Calculations with MACE-MPA-0 in MACE 0.3.16 are used to locate the biaxial strain in the (100) plane at which the mean nearest-neighbour distance of CdSn2Pb3Te6 (Amm2) equals 3.0917 Å to within 0.0030 Å. Runs are available only at -3, -2, -1 and 0 %.

The search starts at 0 %, where the value is 3.1351 Å.

The result so far is too high. Since stretching a crystal usually moves its atoms apart, the next run uses -1 %, which gives 3.1162 Å.

From the last two runs, a straight line places the target at roughly -2.3 %, so the nearest available setting, -2 %, is run next and gives 3.0923 Å.

The search is complete after three runs, since this value is within the tolerance.